Among 13 crystals that contain sodium, one with a minimum direct gap of 0.377 eV, within 0.080 eV, is sought. Calculations with LDA in SIESTA are run one candidate at a time. The table below shows the volume per atom for each candidate. The values come from earlier calculations.

| candidate | volume per atom (Å³) |
|---|---|
| Na3As (P6_3/mmc) | 23.4 |
| Na3Sb (P6_3/mmc) | 27.4 |
| Na2O (rutile) | 15.7 |
| Na2TaNbO6 (R-3) | 11.5 |
| Na2CuBr2Cl (P3m1) | 20.7 |
| NaIn2CuTe2Se2 (C2) | 29.1 |
| NaMgAs (P4/nmm) | 22.0 |
| Na2CaH2Cl2 (P4/mmm) | 21.3 |
| NaLiSe (P4/nmm) | 20.7 |
| NaLi5Bi2 (P3m1) | 21.4 |
| NaLi5Sb2 (P3m1) | 20.0 |
| Na3LiO2 (R-3m) | 17.2 |
| Na5LiS6 (Amm2) | 20.3 |

For crystals that contain sodium, earlier results link the volume per atom and the minimum direct gap. A larger volume per atom mostly means a smaller minimum direct gap. The choice of candidates follows this rule. The first candidate is NaLi5Sb2. Its minimum direct gap comes out at 1.525 eV. This is too high, so the next candidate has a larger volume per atom: NaIn2CuTe2Se2, with 29.1 Å³. It gives 0.350 eV. This crystal is the one we looked for. The search ends here.